Calculations with PBE in CP2K are used to find the thickness of a film with (010) faces that brings the work function of PdSi (Pnma) to 4.681 eV, within 0.009 eV. All structures come from an earlier relaxation with PBEsol. Calculations are available only at the following settings: 3.4, 5.2, 6.9 and 8.6 Å.

A first run is made at 6.9 Å. It gives 4.598 eV.

The value is too low. With only one run the direction is unknown, so a second run follows at 8.6 Å, giving 4.682 eV.

The target of 4.681 eV is thus met within the tolerance, and the search stops here.